We determine, with PBE in VASP 6.6.1, the share of Ga replaced by Al at which ZnGaTlO4 (R3m) attains a mean nearest-neighbour distance of 2.03 Å to within 0.01 Å. Calculations are available only at 0, 33.3, 66.7 and 100 %.

The first run, at 33.3 %, gives 2.00 Å. The result lies below the target. To find the direction, we calculate at 66.7 % and obtain 1.99 Å. The step went the wrong way, so 0 %, on the other side, follows. It gives 2.03 Å. This is within tolerance, and the search ends.